We calculate the defect formation energy of 12 gallium vacancies one after the other with SevenNet-0 in SevenNet, until a value lies within 0.3 eV of 1.4 eV. The table below lists the outward shift of the neighbours of every candidate, taken from earlier calculations.

| candidate | crystal structure | defect | mean outward shift of neighbours (Å) |
|---|---|---|---|
| Ga5Sb4As | R3m | Ga vacancy (site 1 of 5), cell of 29 atoms | −0.287 |
| Al2GaInN4 | Cm | Ga vacancy (site 1 of 2), cell of 31 atoms | 0.155 |
| GaInO3 | R3c | Ga vacancy, cell of 39 atoms | 0.184 |
| AlGa2SbAs2 | Cm | Ga vacancy (site 2 of 4), cell of 23 atoms | −0.259 |
| MgZnGa4O8 | F-43m | Ga vacancy, cell of 27 atoms | 0.210 |
| GaIn3N4 | P-43m | Ga vacancy, cell of 31 atoms | 0.348 |
| Al3Ga2InN6 | P3m1 | Ga vacancy (site 1 of 2), cell of 35 atoms | 0.225 |
| GaF3 | R-3c | Ga vacancy, cell of 31 atoms | 0.008 |
| Ga2Te5 | I4/m | Ga vacancy, cell of 27 atoms | 0.176 |
| CaGa2Sb2 | R-3m | Ga vacancy, cell of 34 atoms | −0.262 |
| GaInN2 | P3m1 | Ga vacancy (site 2 of 2), +2.4% biaxial strain in the (0001) plane, cell of 31 atoms | 0.347 |
| GaAl3N4 | Cm | Ga vacancy, −2.25% biaxial strain in the (001) plane, cell of 31 atoms | 0.382 |

The search draws on a trend seen earlier for gallium vacancies: a larger outward shift of the neighbours mostly comes with a higher defect formation energy.

1. We start with the Ga vacancy in GaIn3N4: 7.3 eV.
2. Too high. Next is the Ga vacancy in GaF3, whose outward shift of the neighbours is smaller at 0.008 Å. Result: 3.4 eV.
3. That is too high, so a crystal with a smaller outward shift of the neighbours comes next: the Ga vacancy in AlGa2SbAs2, with an outward shift of the neighbours of −0.259 Å. It gives 1.6 eV.

This value matches the target of 1.4 eV within the tolerance, so the search ends with this crystal.